I wanted to find the pressure at which Al3Pt2 (P-3m1) has a density of 9.6 g/cm³ (tolerance 0.1 g/cm³), so I ran LAMMPS with MEAM at several settings. Runs are possible only at 0, 4, 8, 12 and 16 GPa.

My first run, at 4 GPa, gave 9.9 g/cm³. The value so far was too high. Since pressure raises the density, I knew which side to go to, and the next run at 0 GPa gave 9.6 g/cm³. That falls within the tolerance, so I did not need further runs. It took two runs in all.